Which share of Hf replaced by Zr brings the density of Hf4NbC3N2 (Imm2) to 9.388 g/cm³? We accept results within 0.300 g/cm³. Each run is done with VASP at the r2SCAN level. Only the settings 0, 25, 50, 75 and 100 % are available for runs.

We start at 75 %. The result is 8.276 g/cm³.

This is too low. One run does not show which way to go, so we try 100 % next. It gives 7.032 g/cm³.

A straight line through the last two runs reaches the target at about 53 %. The nearest available setting is 50 %, which gives 9.577 g/cm³.

The result falls within the tolerance. The search is done, with three runs in total.